The question is which thickness of a film with (11-20) faces gives AlGa2N3 (P3m1) an electron affinity of 3.441 eV, to within 0.020 eV, and it is answered by HSE06@PBE calculations in GPAW. Before these calculations, the structures were relaxed with PBEsol, which is not the method used for the values themselves. Here the available settings are 4.7, 6.3, 7.9 and 9.5 Å, and results exist for no others.

We begin at 4.7 Å and obtain 3.762 eV.

We started at one end of the available settings, and the value there is too high. Only the settings on the opposite side can help, so the next run uses 7.9 Å and yields 3.506 eV.

Since the last step helped without reaching the target, we continue in the same direction to 9.5 Å. The result is 3.446 eV.

The result agrees with 3.441 eV to within the tolerance, and no further runs are needed.